Calculations with MACE-MPA-0 in MACE determine the pressure at which the lattice parameter a of NaMoS3 (cubic perovskite) comes to 4.6437 Å, within 0.0100 Å. Runs are available only at 0, 1.5, 3 and 6 GPa.

The search starts at 0 GPa, which gives 4.7261 Å.

It is known that pressure usually shortens the lattice parameters. The value so far being too high, 3 GPa was chosen next and gave 4.6718 Å.

By a straight line through the two latest values, the target lies at about 4.6 GPa. At 6 GPa, the nearest setting, the result is 4.6243 Å.

No available setting meets the target of 4.6437 Å. The results for the neighbouring settings 3 GPa and 6 GPa bracket it, but both lie outside the tolerance. 6 GPa comes closest, at 4.6243 Å. A straight line between the two results crosses the target near 4.8 GPa.